## Finding a crystal with a wanted density of states near the Fermi level among films that contain carbon

In this example, the question is which of 13 films that contain carbon has a density of states near the Fermi level of 0.405 states/eV per atom, within 0.008 states/eV per atom. We calculate the density of states near the Fermi level for one candidate at a time, using LDA in VASP. Earlier calculations give the mean nearest-neighbour distance of each candidate, listed in the table below.

```
candidate      crystal structure                     film  mean nearest-neighbour distance (Å)
TaVC2(10-10)                R-3m                    3.5 Å                                2.018
Sc3CoC4(100)                Immm                    8.4 Å                                1.817
Hf2CN(10-10)               P-3m1                    8.2 Å                                2.199
Ti2CN(11-20)                R-3m                    8.9 Å                                2.034
TaMoC2(11-20)              P-6m2                    8.8 Å                                2.102
Zr6CN5(100)                 C2/m                    4.8 Å                                2.209
ScZr2C3(001)              I4/mmm                   20.8 Å                                2.286
Co2C(001)                   Pnnm                    5.7 Å                                1.820
Hf7Ta2C9(110)                  –  14 Å, Ta at the surface                                2.227
TaNb2CN2(010)               Immm                    4.4 Å                                2.141
ZrMoCN(11-20)               P3m1                    9.0 Å                                2.096
Ta2NbCN2(010)               Amm2                    9.1 Å                                2.040
TaC(110)             zinc blende                   11.8 Å                                2.035
```

For films that contain carbon, earlier results show a common pattern: when the mean nearest-neighbour distance is larger, the density of states near the Fermi level is mostly lower. Let's use that to pick candidates. The first candidate is TaVC2(10-10), and its density of states near the Fermi level comes out as 0.587 states/eV per atom. Because the result is too high, we choose TaMoC2(11-20), whose mean nearest-neighbour distance of 2.102 Å is larger. Its result is 0.554 states/eV per atom. The value lies above the target. A crystal with a larger mean nearest-neighbour distance is therefore next: Hf2CN(10-10), whose mean nearest-neighbour distance is 2.199 Å. It gives 0.595 states/eV per atom. Contrary to expectation, Hf2CN(10-10) moved the result away from the target. The mean nearest-neighbour distance alone does not decide the outcome, and the search goes on. Because the result is too high, we choose ScZr2C3(001), whose mean nearest-neighbour distance of 2.286 Å is larger. Its result is 0.401 states/eV per atom. This is the crystal we were looking for, so the search is finished.